Let's find which pressure brings the lattice parameter b of TiRuS4 (Cmmm) to 7.793 Å, within 0.010 Å. The calculations use PET-OMat-S in UPET 0.3.1. Runs exist for 0, 2.5, 5, 7.5 and 10 GPa. Those are the only settings we can pick from.

At 10 GPa, the first calculation comes out at 7.733 Å. The current value is too low. It is known that pressure usually shortens the lattice parameters. Following that, the next setting is 5 GPa, with a result of 7.846 Å.

A linear estimate from the last two points puts the target near 7.3 GPa. So we go to 7.5 GPa, the closest available setting, and get 7.787 Å. This result is within the tolerance, which ends the search.